## Searching crystals of space group P3m1 for a given volume per atom

The runs below search 12 crystals of space group P3m1 for one whose volume per atom is 10.843 Å³, allowing 0.700 Å³ either way. Each run covers one candidate and uses PBEsol in GPAW. The table below lists the mean atomic mass of each candidate, which was known before the search began.

```json
[
  {"candidate": "Ge5Sn2Pb", "mean atomic mass (u)": 101},
  {"candidate": "Ga5GePb2", "mean atomic mass (u)": 104},
  {"candidate": "MgZnSeS", "mean atomic mass (u)": 50},
  {"candidate": "MgZn2Se3", "mean atomic mass (u)": 65},
  {"candidate": "MoSi4C5", "mean atomic mass (u)": 27},
  {"candidate": "Zn2BeS3", "mean atomic mass (u)": 39},
  {"candidate": "ZnPbSe2", "mean atomic mass (u)": 108},
  {"candidate": "Zn5PbSe6", "mean atomic mass (u)": 84},
  {"candidate": "In3Au2Pd", "mean atomic mass (u)": 141},
  {"candidate": "Cd3TeSeS", "mean atomic mass (u)": 96},
  {"candidate": "YAuS2", "mean atomic mass (u)": 87},
  {"candidate": "ZrNb2WN4", "mean atomic mass (u)": 65}
]
```

Within crystals of space group P3m1, previous results show a link between the two properties: a higher mean atomic mass mostly means a larger volume per atom. The next candidate is chosen with this in mind.

First, Cd3TeSeS is calculated. Its volume per atom is 28.679 Å³.

That is above the target. The next candidate therefore has a lower mean atomic mass: MoSi4C5, at 27 u, which gives 10.851 Å³.

The search stops here, since this crystal is the one that was looked for.